The objective is a mean nearest-neighbour distance of 2.7072 Å for Mo (bcc), to within 0.0010 Å, by adjusting the pressure. Each run is an r2SCAN calculation in VASP. Calculations are available only at the following settings: 0, 2.5, 5 and 7.5 GPa.

A first calculation at 0 GPa yields 2.7315 Å.

With the result too high, the next setting is chosen on the side indicated by physics: pressure usually brings the atoms closer together. The run at 2.5 GPa returns 2.7233 Å.

Drawing a straight line through the two most recent results gives an estimate of about 7.4 GPa. At 7.5 GPa, the nearest setting available, the value is 2.7078 Å.

This meets the tolerance, and the search is complete after three runs.